Searching crystals that contain phosphorus for a chosen minimum direct gap

This search goes through 9 crystals that contain phosphorus to find one whose minimum direct gap is 1.650 eV, within 0.030 eV. Candidates are run one at a time with PBEsol in GPAW 26.7.0.

The table below lists the volume per atom of every candidate, as known from earlier calculations.

| candidate | volume per atom (Å³) |
|---|---|
| Al3InP4 (P-43m) | 21.6 |
| MgGeAsP (I2_12_12_1) | 23.3 |
| B2AsPO8 (I-4) | 11.1 |
| Al2GaAsP2 (P3m1) | 21.3 |
| Mg3Cd3P4 (P-42m) | 22.1 |
| ScNiP (half-Heusler) | 14.8 |
| Cu3PS3 (R3c) | 16.7 |
| ZnGeP2 (I-42d) | 19.8 |
| CsNa2P (Heusler) | 26.6 |

The search is guided by a trend seen in earlier results for crystals that contain phosphorus. Those with a larger volume per atom mostly have a smaller minimum direct gap.

First up is B2AsPO8, with a result of 4.916 eV.

Since the value is too high, we pick MgGeAsP, whose volume per atom is larger at 23.3 Å³. The calculation gives 1.155 eV.

Drawing a straight line through the last two results, we expect the target near a volume per atom of 21.7 Å³. The closest remaining candidate is Al3InP4 at 21.6 Å³, which gives 1.635 eV.

This crystal therefore meets the target of 1.650 eV, and the search is complete after three runs.